At which biaxial strain in the (0001) plane does the density of La2ZnNiS6 (R-3) reach 4.88 g/cm³, within 0.01 g/cm³? Runs with PBE in SIESTA 5.4.2 answer this. Runs are restricted to 0, +1, +2 and +3 %, and the search is confined to these settings.

The search begins at 0 %, with a result of 4.92 g/cm³. It is known that stretching a crystal usually lowers its density. Because the current value is too high, the next run used +2 % and obtained 4.84 g/cm³. By a straight line through the last two runs, the target lies at about +1.0 %. Taking the nearest setting, +1 %, the result is 4.88 g/cm³. Since the result is within the tolerance, the search ends.

The table below lists every run described above, in the order in which they were made.

| strain (%) | density (g/cm³) |
|---|---|
| 0 | 4.92 |
| 2 | 4.84 |
| 1 | 4.88 |